This part of the report searches for the biaxial strain in the (0001) plane that gives ScGaIn2O6 (R3) a band gap of 3.955 eV, within 0.010 eV, based on calculations with HSE06 in the unnamed code. All calculations were done on structures that had previously been relaxed with PBE. Only the settings -3.6, -2.4, -1.2 and 0 % were available for the runs.

At 0 %, the first calculation gives 3.738 eV. A value below the target was obtained in the first run, which used a setting at one end of the range. The search is therefore continued on the one remaining side, with -2.4 %. The result is 3.928 eV. The previous step went the right way without getting far enough, and so the next run at -3.6 %, further on, gives 3.956 eV. This meets the target: at -3.6 % the result is 3.956 eV, after three runs in total.